Among 14 crystals of space group Pmc2_1, we seek a formation energy of −2.02 eV/atom, within 0.07 eV/atom. Each trial is one PBEsol calculation in VASP.

From earlier calculations, the candidates have the following values of mean nearest-neighbour distance.

```
candidate   mean nearest-neighbour distance (Å)
ScInN2                                   2.1067
ScAlN2                                   1.9375
Mg3NiSi2O8                               1.7602
HfTiBC                                   2.0222
CrCoAs2                                  2.3410
TaPt2Si3                                 2.4544
MgAlNO                                   1.8865
TiWSi2                                   2.4840
CoPtSiGe                                 2.3436
InAlSb2                                  2.7035
ZnCdGeO4                                 1.9806
GeSnSeS                                  2.5091
Pt2MoSi3                                 2.4344
CrMoO6                                   1.6648
```

Guide: in earlier results for crystals of space group Pmc2_1, the formation energy is mostly higher where the mean nearest-neighbour distance is larger.

The first candidate is InAlSb2, with a formation energy of −0.08 eV/atom. To bring the value down, we choose a smaller mean nearest-neighbour distance. MgAlNO has 1.8865 Å and gives −2.04 eV/atom. This crystal meets the tolerance and ends the search.